Objective: find the pressure at which the density of Cd3Hg2Te5 (R3m) reaches 6.25 g/cm³ within 0.02 g/cm³. Each run is a PBE calculation in CP2K. Runs are available only at the following settings: 0, 0.5, 1 and 1.5 GPa.

First run: setting 0 GPa, result 6.22 g/cm³.

The current result is too low. It is known that pressure raises the density. Accordingly, 0.5 GPa is chosen next. Result: 6.30 g/cm³. 0 GPa and 0.5 GPa are neighbouring settings, and the target of 6.25 g/cm³ lies between their results. Neither result is within the tolerance. The closer one is obtained with 0 GPa: 6.22 g/cm³. Linear interpolation between the two results reaches the target at about 0.19 GPa.